This entry looks for a density of 5.4 g/cm³, to within 0.2 g/cm³, among 15 crystals that contain sulfur, calculating one candidate at a time with r2SCAN+rVV10 in VASP 6.6.1.

For guidance, the table gives the known mean atomic mass of every candidate.

```
candidate           mean atomic mass (u)
MoS2 (CdI2 type)                   53.36
LaAgS2 (I4_1/amd)                  77.72
SnS2 (CdI2 type)                   60.94
ZnS (wurtzite)                     48.72
PbS2 (fluorite)                    90.44
WS2 (CdI2 type)                    82.65
SnS (Pnma)                         75.38
Ca2PtS3 (P-6m2)                    61.90
PtS2 (CdI2 type)                   86.40
Sr2SO (P4/mmm)                     55.82
PbS2 (R3m)                         90.44
K2S (antifluorite)                 36.75
K3SI (Pm-3m)                       55.25
LaTlS2 (P4/mmm)                   101.85
EuS (rock salt)                    92.01
```

Within crystals that contain sulfur, earlier results mostly pair a higher mean atomic mass with a higher density. The selection follows this. The search starts with Sr2SO, whose density comes out at 4.1 g/cm³. Below target, so the next pick is SnS, whose mean atomic mass, 75.38 u, is higher. Result: 5.1 g/cm³. The two most recent results, joined by a straight line, point to a mean atomic mass of roughly 81.25 u. WS2, with 82.65 u, is the nearest remaining candidate, and its calculation gave 7.6 g/cm³. A linear estimate from the last two results places the target near a mean atomic mass of 76.25 u. The closest remaining candidate is LaAgS2 (77.72 u), which gives 5.4 g/cm³. That matches the target within tolerance, and the search ends with this crystal.